This search looked for a crystal among 11 crystals that contain cadmium whose longitudinal speed of sound came to 4.660 km/s within 0.050 km/s, calculating each candidate in turn with PET-OMat-S in UPET 0.3.1.

The mean atomic mass was already known for every candidate, as listed below.

| candidate | mean atomic mass (u) |
|---|---|
| Cd5TeSe3S (Pm) | 96 |
| InCd2CuS4 (I-42m) | 66 |
| Cd4SnSe5 (R-3m) | 96 |
| Cd2SnS3 (P-3m1) | 73 |
| Cd2Sn2As3P (C2) | 90 |
| MnCdCu4Sn2S8 (Amm2) | 57 |
| ZnCd2Te3 (I-4m2) | 112 |
| Cd2TeS (P3m1) | 96 |
| ZnInCdCuS4 (I-4) | 61 |
| Zn6Cd2TeSeS6 (Pm) | 64 |
| CdCuO2 (P-4m2) | 52 |

The choice of candidates followed earlier results for crystals that contain cadmium, in which a higher mean atomic mass mostly came with a lower longitudinal speed of sound. The first candidate was Cd5TeSe3S, with a longitudinal speed of sound of 3.484 km/s. The result fell short of the target, and MnCdCu4Sn2S8, whose mean atomic mass was 57 u, was chosen for its lower mean atomic mass. It gave 4.633 km/s. After two runs, MnCdCu4Sn2S8 was found to meet the target of 4.660 km/s, with 4.633 km/s.